**Searching crystals of space group Fm-3m that contain chlorine for a given mean nearest-neighbour distance**

Which of these 14 crystals of space group Fm-3m that contain chlorine reaches a mean nearest-neighbour distance of 2.731 Å, to within 0.020 Å? Candidates were calculated one by one, PET-OMat-S in UPET 0.3.1. The table lists the candidates and their mean atomic mass, which is known in advance.

```
candidate,mean atomic mass (u)
K6MnCl8,38.2
Cs3ScCl6,65.6
K3ScCl6,37.5
K2YAuCl6,57.7
CsTlCl3,88.7
Li6VCl8,25.1
Rb2HfCl6,62.5
CsK2GaCl6,49.4
TiVCl2F6,28.4
Cs2LiYCl6,57.4
LiScAg2Cl6,48.0
Cs2AgSbCl6,70.8
Rb2MoCl6,53.3
K2TaCl6,52.4
```

The choice is guided by earlier results for crystals of space group Fm-3m that contain chlorine, where a higher mean atomic mass mostly came with a larger mean nearest-neighbour distance.

Starting with TiVCl2F6, the mean nearest-neighbour distance comes out as 2.145 Å. Below target, so the next candidate has a higher mean atomic mass: Cs2AgSbCl6 at 70.8 u. It gives 2.913 Å. Fitting a line through the last two results gives a mean atomic mass of roughly 60.8 u. Of the remaining crystals, Rb2HfCl6 comes closest with 62.5 u, and gives 2.734 Å. That is close enough to 2.731 Å to be within the tolerance, so this crystal is the one sought.